The question is which of 13 crystals of three elements reaches a maximum instantaneous d-shell moment of 1.578 μB within 0.100 μB. Calculations with PBEsol+DMFT in w2dynamics address one candidate at a time. The crystal structures were relaxed beforehand with HSE06. The calculations assume a paramagnet at 600 K.

For each candidate, the maximum lasting d-shell moment is already available from earlier calculations. Values are listed below.

```
candidate     structure  max. lasting moment of a d shell (μB)
ZrNiO3              R-3                                   1.88
AlCuO2             R-3m                                   0.00
RhSbSe            P2_13                                   0.01
BiFeO3              R3c                                   4.69
NbCoGe     half-Heusler                                   0.04
MnZnF6            Fm-3m                                   2.97
TiPtGe     half-Heusler                                   0.03
MgMnF6            Fm-3m                                   2.93
NiWO4              P2/c                                   1.85
AlGaRu             Fdd2                                   0.01
CoAs2O6           P-31m                                   2.90
Ag2MoO4          spinel                                   0.06
Mn3CdTe4          P-43m                                   4.83
```

Among crystals of three elements, a larger maximum lasting d-shell moment mostly goes with a larger maximum instantaneous d-shell moment, according to earlier results. The search uses this.

1. CoAs2O6 is calculated first: 2.916 μB.
2. Too high. Next is NiWO4, with the smaller maximum lasting d-shell moment of 1.85 μB, giving 1.896 μB.
3. Above target. Ag2MoO4, whose maximum lasting d-shell moment is smaller at 0.06 μB, gives 1.568 μB.

This crystal matches the target of 1.578 μB. The search ends after three runs.